This exercise looks for an electron affinity of 3.13 eV, within 0.03 eV, among 9 films with (11-20) faces. Candidates are run one after the other with PBE+D3(BJ) in SIESTA. All structures had been relaxed beforehand with PBE.

The following table gives the band gap of the candidates, taken from earlier calculations.

| candidate | crystal structure | film | band gap (eV) |
|---|---|---|---|
| In5As3P2(11-20) | R3m | 6.5 Å | 0.66 |
| Zn2SeS(11-20) | P3m1 | 5.9 Å | 2.79 |
| In4SbAs3(11-20) | P3m1 | 11.1 Å | 0.68 |
| Al4InAs2P3(11-20) | R3m | 8.0 Å | 1.33 |
| GaInAs2(11-20) | R3m | 10.6 Å | 0.82 |
| Ga2In3As3P2(11-20) | R3m | 8.4 Å | 1.22 |
| ZnS(11-20) | R3m | 7.7 Å | 2.94 |
| Cd5Se2S3(11-20) | R3m | 4.3 Å | 2.27 |
| Al4C3(11-20) | R-3m | 6.7 Å | 1.44 |

The search is guided by earlier results for films with (11-20) faces: where the band gap is larger, the electron affinity is mostly smaller. We start with Al4InAs2P3(11-20) and obtain an electron affinity of 4.01 eV. We need a lower value and therefore a larger band gap. The next candidate, ZnS(11-20) (2.94 eV), yields 3.13 eV. With this result the target of 3.13 eV is met, and the search among the crystals is complete.